Using CP2K 2026.2 at the PBE level, we searched for the biaxial strain in the (111) plane giving MgO (rock salt) a volume per atom of 10.335 Å³, within 0.040 Å³. The settings open to us are limited to -1.5, 0, +1.5 and +3 %.

At -1.5 % the result is 9.580 Å³. The value so far is too low. Since stretching a crystal usually gives it more volume, the next run uses 0 %, which gives 9.830 Å³.

Linearly, the target should lie near +3.0 %. The closest setting available is +3 %, and it gives 10.334 Å³. This is close enough to 10.335 Å³, and the search ends after three runs.

For reference, the table below gives every run in the order it was made.

| strain (%) | volume per atom (Å³) |
|---|---|
| -1.5 | 9.580 |
| 0 | 9.830 |
| 3 | 10.334 |